Finding the pressure at which RuSn2 (I4/mcm) reaches a chosen density

The aim here is to find the pressure at which the density of RuSn2 (I4/mcm) reaches 10.767 g/cm³, within 0.050 g/cm³. This is done with calculations using PBEsol in VASP 6.6.1. It should be kept in mind that runs are possible only at 0, 5, 10, 15 and 20 GPa.

A first run is made at 0 GPa, and it gives 9.742 g/cm³. At this stage the value is too low. Since pressure raises the density, the search moved to 10 GPa, and the calculation there gave 10.370 g/cm³. A straight line through the last two runs reaches the target at about 16.3 GPa. The nearest setting available is 15 GPa, which gives 10.638 g/cm³. The direction was right, but the step was not large enough, so 20 GPa is tried next and gives 10.884 g/cm³. Between 15 GPa and 20 GPa there are no further settings to try, and the target of 10.767 g/cm³ lies between their results without either being within the tolerance. The closest result is 10.884 g/cm³, obtained with 20 GPa. A straight line between the two points crosses the target at about 17.6 GPa.

The table below lists all the runs described above, in the order in which they were made.

```
pressure (GPa),density (g/cm³)
0,9.742
10,10.370
15,10.638
20,10.884
```